Among 11 films with (110) faces, which one reaches an electron affinity of 2.3 eV within 0.1 eV? PBEsol calculations in GPAW 26.7.0 test one candidate at a time.

The following table lists the mean nearest-neighbour distance for every candidate, taken from earlier calculations.

\begin{tabular}{lrrr}
\hline
candidate & crystal structure & film & mean nearest-neighbour distance (Å) \\
\hline
SrSe(110) & rock salt & 13.2 Å & 3.025 \\
Ga2GeS(110) & I-42d & 11.9 Å & 2.414 \\
LiCl(110) & rock salt & 5.4 Å & 2.473 \\
RbI(110) & CsCl type & 18.5 Å & 3.743 \\
ZnS(110) & zinc blende & 11.4 Å & 2.280 \\
GaCuTe2(110) & I-42d & 8.5 Å & 2.531 \\
HfTiSe4(110) & I4\_1/amd & 9.3 Å & 2.432 \\
CsNa2Bi(110) & Heusler & 11.5 Å & 3.323 \\
KF(110) & rock salt & 9.4 Å & 2.574 \\
AlP(110) & zinc blende & 9.7 Å & 2.346 \\
In2AsP(110) & I-42d & 4.2 Å & 2.516 \\
\hline
\end{tabular}

Among films with (110) faces, a larger mean nearest-neighbour distance has mostly gone with a smaller electron affinity in earlier results, and the search uses this as a guide.

For the first candidate, GaCuTe2(110), the electron affinity comes out as 3.9 eV. Too high, so the search moves to a larger mean nearest-neighbour distance. The choice is SrSe(110), with 3.025 Å, which gives 2.3 eV. This crystal meets the target of 2.3 eV within the tolerance and is the one that was looked for.